Target: a minimum direct gap of 1.72 eV for SnC (zinc blende), within 0.08 eV, reached by adjusting the thickness of a hydrogen-capped film with (110) faces. Each run is a PBE calculation in Quantum ESPRESSO 7.5. Runs can be performed at the following settings only: 3.6, 5.4, 7.2 and 9 Å.

A first run at 7.2 Å gives 2.10 eV. The result exceeds the target. To learn the direction, a second run is made at 9 Å. It gives 1.77 eV. The target is reached within the tolerance, and the search is stopped.